This section asks one question. What shear strain between [100] and [010] gives Sc3Fe2Si3 (Cmcm) a mean nearest-neighbour distance of 2.421 Å, within 0.001 Å? Runs with LDA in GPAW settle it. We can compute results at 0, +1.12, +2.25 and +3.38 %, and at no other setting.

The search begins at 0 %, with a result of 2.428 Å. The search started from an extreme setting. That run gave a value that was too high. All remaining settings therefore lie on one side. The next choice was +1.12 %, which gave 2.425 Å. A linear estimate from the last two runs points to about +2.6 %. We run the closest setting, +2.25 %, and get 2.422 Å. This is close enough to the target of 2.421 Å. The search stops here.